A search over the strain along [0001] under uniaxial stress for the band gap of Ga2O3 (R-3c)

At which strain along [0001] under uniaxial stress does the band gap of Ga2O3 (R-3c) come to 3.507 eV, within 0.004 eV? This is determined here with r2SCAN calculations carried out in VASP. It should be kept in mind that the runs are restricted to the settings -2, -1, 0, +1 and +2 %.

Starting at 0 %, the calculation returns 3.459 eV.

This is too low, and a single run does not show which way the setting should move, so a second run is made at -2 %. It gives 3.514 eV.

The runs at -2 % and 0 % fall on either side of the target, and so -1 %, lying between them, is chosen next. It yields 3.496 eV.

The closest result is that of -2 %, with 3.514 eV. It belongs to one of the two neighbouring settings -2 % and -1 %, whose results enclose the target of 3.507 eV without either falling within the tolerance. A straight line between them reaches the target at about -1.6 %.